We ask which of 12 crystals of space group R-3m that contain nickel has a Drude plasma energy of 7.739 eV, within 0.040 eV. The Drude plasma energy is calculated with PBE in VASP 6.6.1, one candidate at a time.

For each candidate, the table below lists the volume per atom obtained in earlier calculations.

```
candidate,volume per atom (Å³)
Al3Ni,14.558
NiPt,13.568
NiCu,11.332
Co2NiIr,12.183
Co2NiCu,11.150
Al4Ni,14.945
Co2NiRh,11.967
Ni2PdPt,13.457
CoNi2Pt,12.400
FeCo2Ni,11.101
Ni3O2,11.508
FeNi2Pt,12.617
```

Among crystals of space group R-3m that contain nickel, a larger volume per atom has mostly gone together with a higher Drude plasma energy in earlier results, and the search makes use of this.

The first candidate is CoNi2Pt, and its Drude plasma energy comes out as 6.419 eV. This is too low, so a crystal with a larger volume per atom is chosen next: NiPt, with a volume per atom of 13.568 Å³. It gives 6.562 eV. That falls short of the target, which points to a larger volume per atom. The next candidate is Al4Ni (14.945 Å³), and it yields 7.750 eV. This crystal is therefore the one being looked for, and the search stops.